The question is: what biaxial strain in the (0001) plane brings the mean nearest-neighbour distance of Hf2Ti3C2N3 (R3m) to 2.2185 Å, to within 0.0030 Å? The calculations use PET-OMat-S in UPET. Runs can be done at -2.4, -1.2, 0, +1.2 and +2.4 %, and at no other setting.

At 0 %, the first run gives 2.1908 Å.

At this point the result is too low. It is known that stretching a crystal usually moves its atoms apart. Applying this, the next setting is +2.4 %, and the run gives 2.2174 Å.

This lies within the tolerance around the target, and the search is complete after two runs.